At which biaxial strain in the (0001) plane does the volume per atom of TiB2 (P6/mmm) reach 7.913 Å³, within 0.030 Å³? Calculations with r2SCAN in the unnamed plane-wave code answer this. Calculations are available only at -4.5, -3, -1.5 and 0 %.

The first result, at 0 %, is 8.511 Å³. The value so far is too high. Since stretching a crystal usually gives it more volume, the next setting is -3 %, which gives 8.117 Å³. Through the last two results, a straight line meets the target at about -4.6 %, so the next run is at -4.5 %. It gives 7.922 Å³. The search therefore ends, since the result is within the tolerance.